# Finding the biaxial strain in the (0001) plane that gives Ti2Mo2C3 (R3m) a wanted volume per atom

The task: find the biaxial strain in the (0001) plane at which Ti2Mo2C3 (R3m) has a volume per atom of 11.289 Å³, to within 0.020 Å³. Each run is a PBEsol calculation in VASP 6.6.1. The choice is limited to -1, 0, +1 and +2 %, the only settings at which runs can be made.

A first run at 0 % gives 11.144 Å³. The current value is too low. Since stretching a crystal usually gives it more volume, we choose +1 %, and the result is 11.299 Å³.

This meets the target within the tolerance, and the search ends. Between the runs, exactly 11.289 Å³ would lie at about +0.94 %, by interpolation.